At which share of S replaced by Te does the lattice parameter c of Zn4SeS3 (Amm2) come to 10.843 Å, within 0.050 Å? Calculations with PET-OMAD-S, run in UPET 0.3.1, are used to find out. Calculations are available only at 0, 33.3, 66.7 and 100 %.

The search begins at 100 %, which gives 11.928 Å. A value above the target from the first run, taken at an end of the range, leaves only one direction open. Next in that direction is 66.7 %, with a result of 11.560 Å. A linear estimate from the last two runs puts the target at roughly 2 %. The closest setting available is 0 %, and it gives 10.850 Å. As this is within the tolerance around the target, the search ends.